The aim is to identify one of 8 crystals that contain calcium with a band gap of 0.9 eV, accurate to 0.1 eV, and LDA calculations in PySCF 2.15.1 are carried out candidate by candidate. Structural relaxation preceded the calculations and was performed with HSE06. Each candidate's mean atomic mass, known from the outset, is collected in the table that follows.

```
candidate	structure	mean atomic mass (u)
CaNbNO2	P4mm	35.80
CaCu2S2	P-3m1	46.26
CaCu2Te2	P-3m1	84.47
SrCa2PN	P4/mmm	42.55
CaCu2Se2	P-3m1	65.02
CaTiO3	cubic perovskite	27.19
CaSe	CsCl type	59.52
SrCaTi2O6	P4/mmm	31.94
```

Earlier results for crystals that contain calcium point to a common trend: where the mean atomic mass is higher, the band gap is mostly smaller. This relation guided the choice of candidates.

The first calculation, for CaNbNO2, returns 1.8 eV. Too high a result leads next to CaSe, whose mean atomic mass of 59.52 u is higher, and the calculation gives 0.5 eV. On a linear estimate from the two latest results, the target corresponds to a mean atomic mass of roughly 52.22 u, so CaCu2S2 (46.26 u), the closest of those left, is calculated next and yields 0.9 eV. The crystal thus satisfies the requirement, and the search concluded after three runs.